The task is to find the biaxial strain in the (001) plane that brings the band gap of AlP (zinc blende) to 2.402 eV, within 0.010 eV. Each run is a calculation with HSE06 in PySCF 2.15.1. The geometries were not relaxed with the same method. They had been relaxed with PBE in advance. Calculations are available only at the following settings: 0, +0.75, +1.5 and +2.25 %.

At +2.25 %, the starting point, the value is 2.147 eV. The value from the first run is too low. That run used the outermost setting, so nothing lies further in that direction. We therefore turn to +1.5 %, and obtain 2.231 eV.

On a linear estimate, the target lies at about −0.03 %. The nearest setting we can use is 0 %. There the value is 2.407 eV. This lies within the tolerance of the target, so the search ends.

The following table summarises the runs. The order is that in which they were carried out.

```
strain (%)	band gap (eV)
2.25	2.147
1.5	2.231
0	2.407
```